We search 13 crystals of four elements for an effective hole mass of 2.037 mₑ within 0.040 mₑ, calculating each candidate separately with r2SCAN+D3(BJ) in GPAW 26.7.0. All structures use geometries that PBEsol relaxed beforehand.

From earlier calculations, the minimum direct gap of every candidate is known:

| candidate | structure | minimum direct gap (eV) |
|---|---|---|
| Al2Ga2SbAs3 | Amm2 | 0.75 |
| Ga6SbAs3P2 | Cm | 0.73 |
| InBAsP | Pmn2_1 | 0.43 |
| CdHgSeS | P3m1 | 0.32 |
| Zn2SiGeN4 | Pc | 3.28 |
| LiZnAlF6 | P312 | 7.16 |
| ZnCdSeS | P3m1 | 1.16 |
| AlBAsN | R3m | 1.03 |
| BaSrGa4Te8 | C2 | 0.86 |
| AlGaInAs3 | P3m1 | 0.65 |
| GaBSbP | P3m1 | 1.20 |
| KAg2PS4 | I-42m | 1.99 |
| CdPbSeS | R3m | 1.28 |

In earlier results, crystals of four elements whose minimum direct gap is larger mostly show an effective hole mass that is larger. The choice of candidates relies on this.

First, we calculate Zn2SiGeN4 and obtain 1.059 mₑ.

The result falls short of the target. We pick LiZnAlF6, with a larger minimum direct gap of 7.16 eV, and obtain 2.025 mₑ.

This is the crystal the search looks for, so the search stops.